At which biaxial strain in the (001) plane does the volume per atom of SnSe (rock salt) reach 27.581 Å³, within 0.060 Å³? Calculations with r2SCAN in VASP answer this. Calculations can be done at -0.8, 0, +0.8 and +1.6 % and at no other setting.

At 0 %, the first run gives 27.216 Å³. It is known that stretching a crystal usually gives it more volume. With the current value too low, the search continues at +1.6 %, which yields 28.010 Å³.

A straight line through the last two runs reaches the target at about +0.74 %. The nearest setting available is +0.8 %, which gives 27.612 Å³. The result lies close enough to 27.581 Å³, so the search stops after three runs.